Finding the biaxial strain in the (001) plane that gives AlGaS3 (Cc) the volume per atom we want

Which biaxial strain in the (001) plane gives AlGaS3 (Cc) a volume per atom of 22.21 Å³, to within 0.06 Å³? We find out by calculating with PET-OMat-S in UPET. We can only run calculations at -1.5, -0.75, 0, +0.75 and +1.5 %, so those are the settings we have to work with.

Running first at −0.75 %, we get 22.50 Å³.

Right now we are too high. Here the physics helps: stretching a crystal usually gives it more volume. That points us to −1.5 %, which gives 22.22 Å³.

That falls inside the tolerance around the target, and we are done after two runs.